This record follows a search for the pressure that brings the lattice parameter b of SrZrNi4P4 (C2/m) to 3.803 Å, within 0.004 Å. All runs used SevenNet-l3i5 in SevenNet 0.13.0. Results can be looked up for the settings 0, 3, 6 and 9 GPa, but not for any intermediate setting.

Starting at 0 GPa, we obtain 3.868 Å. At this point the result is too high. It is known that pressure usually shortens the lattice parameters. The search therefore continues with 3 GPa, and the value becomes 3.836 Å.

A straight line through the last two runs reaches the target at about 6.1 GPa. The nearest setting available is 6 GPa, which gives 3.805 Å. Since this is within the tolerance, the search is complete.